## Search over biaxial strain in the (100) plane for a target mean nearest-neighbour distance of W4TeSe7 (Cm)

For W4TeSe7 (Cm), the biaxial strain in the (100) plane is sought at which the mean nearest-neighbour distance equals 2.5589 Å to within 0.0010 Å. The runs were made in VASP with PBE+D3(BJ). The runs are limited to -2.4, -1.2, 0, +1.2 and +2.4 %, and no other settings can be calculated.

A first run was made at 0 %, giving 2.5513 Å.

Because stretching a crystal usually moves its atoms apart, a value that is too low indicates on which side the next setting should lie. The run is therefore made with +2.4 %. It gives 2.5658 Å.

Drawing a straight line through the last two results gives about +1.3 % for the target. At +1.2 %, the nearest setting available, 2.5583 Å was found.

The result lies within the tolerance of the target, and no further runs are made. In total, three runs were required.

The runs reported so far are collected in the following table, in the order in which they were made.

| strain (%) | mean nearest-neighbour distance (Å) |
|---|---|
| 0 | 2.5513 |
| 2.4 | 2.5658 |
| 1.2 | 2.5583 |